This search finds the biaxial strain in the (0001) plane for which Lu2O3 (P-3m1) reaches a volume per atom of 12.93 Å³, with a tolerance of 0.02 Å³. Runs use PBE+D3 in SIESTA. The answer must come from runs at -1.5, -0.75, 0, +0.75 and +1.5 %, since these are the only settings that can be computed.

Starting at 0 % gives 12.86 Å³. Stretching a crystal usually gives it more volume. As the value is too low, +1.5 % is the next setting to try. It gives 13.03 Å³. A linear estimate from the last two runs puts the target at about +0.62 %. The run at +0.75 %, the closest setting, gives 12.94 Å³. The result lies within the tolerance, and no further runs are needed.